### Finding the pressure at which Al2GaBAs4 (Cm) reaches a given lattice parameter b

The aim was to find the pressure at which the lattice parameter b of Al2GaBAs4 (Cm) reached 3.6995 Å, within 0.0020 Å. Calculations with PET-MAD-S 1.6 in UPET 0.3.1 were used to answer this. The workflow allowed runs at 0, 1, 2 and 3 GPa and at no other settings.

The search began at 2 GPa, which gave 3.7134 Å. The current value was too high, and pressure usually shortens the lattice parameters. Accordingly, 3 GPa was chosen as the next setting. Its run gave 3.7004 Å. The tolerance was met at this point, and the search ended.